### How the density of Ga2SeS (P-6m2) responds to biaxial strain in the (0001) plane

We seek the biaxial strain in the (0001) plane for which the density of Ga2SeS (P-6m2) equals 4.53 g/cm³ within 0.01 g/cm³. The calculations are done with PBE+D3(BJ) using GPAW. The set of possible settings was limited to -1.5, -1, -0.5 and 0 %.

At -1.5 %, the calculation yields 4.59 g/cm³. The value obtained so far is too high. Since stretching a crystal usually lowers its density, the search moves to -1 %. This run gives 4.56 g/cm³. A linear estimate from the last two points puts the target near -0.50 %. We run at -0.5 %, the closest setting available. The result is 4.53 g/cm³. This value meets the target of 4.53 g/cm³ within the tolerance. The search is complete.